For RbI (rock salt), the pressure is varied until the minimum direct gap equals 6.078 eV within 0.020 eV. All runs use G0W0@PBE in ABINIT. The crystal structures had been relaxed with a different method, PBEsol, before these calculations. Calculations are possible at 0, 1, 2 and 4 GPa and at no other setting.

The search begins at 0 GPa, which gives 5.958 eV.

The result from the first run, made at one end of the settings, is too low. The search is thus confined to one side, and 1 GPa follows. The value obtained is 6.085 eV.

The target is reached within the tolerance, and the search is stopped.